## Search over share of Ga replaced by Si for a target volume per atom in CaGa4 (C2/m)

Calculations with PBE in VASP 6.6.1 were used to establish at which share of Ga replaced by Si the volume per atom of CaGa4 (C2/m) comes to 18.7 Å³, with a tolerance of 0.1 Å³. The runs are restricted to the settings 0, 25, 50, 75 and 100 %.

The first setting tested was 75 %, giving 19.3 Å³.

As the result lies above the target and the trend is not yet known, a second point was calculated at 50 %, with the result 20.1 Å³.

Joining the last two results by a straight line puts the target at roughly 94 %. At 100 %, the nearest available setting, the result was 18.7 Å³.

This is within the tolerance of the target, and the search was ended after three runs.